A series of r2SCAN calculations with GPAW was used to identify the pressure at which the maximum zone-centre phonon frequency without LO shift of GeTe (R3m) comes to 150 cm⁻¹, within 1 cm⁻¹. Calculations are available only at the following settings: 0, 1.5, 3, 4.5 and 6 GPa.

The first run, at 0 GPa, gives 158 cm⁻¹. Since the initial calculation was performed at the extreme setting and already exceeded the target, the search could continue in one direction only. The setting 1.5 GPa was examined next and yielded 150 cm⁻¹. This agrees with the target of 150 cm⁻¹ within the tolerance, and the search ends after two runs.